In this example we search 14 crystals of four elements for one with a density of states near the Fermi level of 0.98 states/eV per atom, within 0.02 states/eV per atom. Each candidate's density of states near the Fermi level is calculated in turn with PBE+rVV10L in VASP. The crystal structures used here had already been relaxed with PBE+D3(BJ), which is a different method.

The following table gives the mean atomic mass of each candidate. These values are already known.

```
candidate  structure  mean atomic mass (u)
ReMoTe2S2         Cm                 100.2
HgSiSeC          R3m                  79.9
ReMoTe2S2      P-6m2                 100.2
TaMoTeSe3       P3m1                 106.9
NbSbAs2I2      P-6m2                 103.1
NbInSe2S2         Pm                  71.6
HfTaSe2S2       P3m1                  96.9
VSbAs2I2       P-6m2                  96.1
GaInTeSe2        R3m                  94.0
BiSbAs2I2      P-6m2                 122.4
TaMoTe2S2      P-6m2                  99.4
TaReSeS3        P3m1                  90.4
TiSnSe2S2         Pm                  64.8
TaSbAs2I2      P-6m2                 117.7
```

Among crystals of four elements, a higher mean atomic mass has mostly gone with a higher density of states near the Fermi level in earlier results, and this helps us decide what to try next. First, TaMoTe2S2: the calculation gives 0.59 states/eV per atom. That falls short of the target, so we choose a candidate with a higher mean atomic mass, namely BiSbAs2I2 at 122.4 u. The calculation gives 0.99 states/eV per atom. That is close enough to the target of 0.98 states/eV per atom, so the search ends with this crystal.